**Finding the share of Cd replaced by Zn that sets the lattice parameter c of Cd2SeS (P-4m2)**

Task: find the share of Cd replaced by Zn at which Cd2SeS (P-4m2) has a lattice parameter c of 5.6342 Å, within 0.0200 Å. The runs use PBE in Quantum ESPRESSO. The choice of setting is limited to 0, 25, 50, 75 and 100 %.

First run: 50 %. Result: 5.7671 Å. This is above the target. With only one run, the direction is unclear. So we also run at 75 %. The result is 5.6905 Å. A straight line through the last two runs reaches the target at about 93 %. The nearest available setting is 100 %. It gives 5.5828 Å. The target 5.6342 Å lies between the results for 75 % and 100 %. Neither result is within the tolerance. The closest is 100 %, with 5.5828 Å. A straight line between the two results reaches the target at about 88 %.

All runs described above are listed here in order.

```json
[
  {"share replaced (%)": 50, "c (Å)": 5.7671},
  {"share replaced (%)": 75, "c (Å)": 5.6905},
  {"share replaced (%)": 100, "c (Å)": 5.5828}
]
```